Finding a chosen maximum zone-centre phonon frequency without LO shift among crystals of four elements

Here the question is which of 13 crystals of four elements gives a maximum zone-centre phonon frequency without LO shift of 368.0 cm⁻¹. A deviation of 30.0 cm⁻¹ is allowed. The maximum zone-centre phonon frequency without LO shift is calculated candidate by candidate, using r2SCAN in the unnamed plane-wave code.

Each candidate's volume per atom comes from an earlier calculation. The table gathers these values.

```json
[
  {"candidate": "TiGeN2O", "structure": "Cc", "volume per atom (Å³)": 15.369},
  {"candidate": "Hf2TiCN2", "structure": "P-3m1", "volume per atom (Å³)": 11.224},
  {"candidate": "BeAg2GeS4", "structure": "I-4", "volume per atom (Å³)": 19.757},
  {"candidate": "TaNbAg2O6", "structure": "R-3", "volume per atom (Å³)": 12.117},
  {"candidate": "GaAuSnS4", "structure": "I-4", "volume per atom (Å³)": 23.728},
  {"candidate": "Cs4HfGeCl12", "structure": "R-3m", "volume per atom (Å³)": 31.374},
  {"candidate": "Al2GaInP4", "structure": "P-4m2", "volume per atom (Å³)": 21.674},
  {"candidate": "K4TaSbO6", "structure": "P3", "volume per atom (Å³)": 17.143},
  {"candidate": "Mn2GaAgTe4", "structure": "I-42m", "volume per atom (Å³)": 31.323},
  {"candidate": "ZnCd5Te4Se2", "structure": "P3m1", "volume per atom (Å³)": 31.945},
  {"candidate": "ZnHgTeS", "structure": "P-4m2", "volume per atom (Å³)": 27.031},
  {"candidate": "Li2ZnSiS4", "structure": "Pmn2_1", "volume per atom (Å³)": 19.296},
  {"candidate": "Ga4SbAsP2", "structure": "Cm", "volume per atom (Å³)": 22.880}
]
```

For crystals of four elements, earlier results link two properties. When the volume per atom is larger, the maximum zone-centre phonon frequency without LO shift is mostly lower. The search follows this trend. The search begins with BeAg2GeS4. The maximum zone-centre phonon frequency without LO shift is 512.3 cm⁻¹. This lies above the target. A larger volume per atom should help. GaAuSnS4 is taken next, with a volume per atom of 23.728 Å³. The result is 351.7 cm⁻¹. The search ends here. This crystal is the one sought.